Of 10 crystals that contain gallium, we looked for one with a band gap of 0.4 eV to within 0.1 eV, calculating the band gap with revPBE+D3(BJ) in CP2K for one candidate at a time.

Values of mean nearest-neighbour distance for all candidates were already available from earlier calculations:

| candidate | structure | mean nearest-neighbour distance (Å) |
|---|---|---|
| AlGaAsN | Pmm2 | 2.0895 |
| Ga4InP5 | I-4m2 | 2.3711 |
| Ga4Sb3As | P-43m | 2.5650 |
| AlGa6P7 | R3m | 2.3429 |
| GaIn6Sb2As5 | R3m | 2.6429 |
| GaCuTe2 | I-42d | 2.5779 |
| GaAlSb2 | P-4m2 | 2.6427 |
| LiGaSe2 | Ima2 | 2.3787 |
| Ga2O3 | R-3c | 1.9469 |
| Ga2S3 | R-3c | 2.3710 |

For crystals that contain gallium, a larger mean nearest-neighbour distance had mostly come with a smaller band gap in earlier results, so the search followed that trend.

The search began with AlGa6P7, at 1.6 eV. To bring the value down, we picked GaIn6Sb2As5, with a larger mean nearest-neighbour distance of 2.6429 Å, and obtained 0.0 eV. From a straight line through the two latest results, the target lay near a mean nearest-neighbour distance of 2.5679 Å. We took Ga4Sb3As, at 2.5650 Å, and obtained 0.0 eV. To bring the value up, we picked LiGaSe2, with a smaller mean nearest-neighbour distance of 2.3787 Å, and obtained 0.5 eV. That matched the target of 0.4 eV, so the search stopped after four runs.